**Which of the crystals that contain tantalum has the wanted maximum zone-centre phonon frequency without LO shift**

The task: among 13 crystals that contain tantalum, find one with a maximum zone-centre phonon frequency without LO shift of 122.5 cm⁻¹, give or take 30.0 cm⁻¹. Each candidate is calculated separately with PBE, using Quantum ESPRESSO. Earlier calculations give the mean nearest-neighbour distance for each candidate, as listed here.

```
candidate                 mean nearest-neighbour distance (Å)
Li2TaNbO6 (Amm2)                                       1.9074
TaNbSb2 (Imm2)                                         2.8015
TaNb (CsCl type)                                       2.8712
TaNb (P4/mmm)                                          2.7604
Li2TaSbO6 (R-3)                                        1.9787
KTaO3 (cubic perovskite)                               2.1796
Ta2S5 (C2/m)                                           2.3084
Sr2TaAlO6 (Fm-3m)                                      2.1079
TaTl3Se4 (I-43m)                                       2.7446
TaSiC2 (P-4m2)                                         1.9758
LuTaO4 (Cmmm)                                          2.0203
TaCd3 (Cu3Au type)                                     3.0325
TaHg3 (Cu3Au type)                                     3.0652
```

Among crystals that contain tantalum, a larger mean nearest-neighbour distance has mostly gone with a lower maximum zone-centre phonon frequency without LO shift in earlier results, which tells us where to look.

Starting with Ta2S5, we get 490.4 cm⁻¹.

That's above the target. Next is TaNb (CsCl type), whose mean nearest-neighbour distance is larger at 2.8712 Å, and it gives 189.5 cm⁻¹.

Using a linear estimate through the last two points, we aim for a mean nearest-neighbour distance of about 2.9965 Å. That leads us to TaCd3, with 3.0325 Å, and the result is 161.8 cm⁻¹.

Too high a result points to a larger mean nearest-neighbour distance, and TaHg3, at 3.0652 Å, is calculated next, yielding 124.2 cm⁻¹.

So this crystal is the one we were looking for.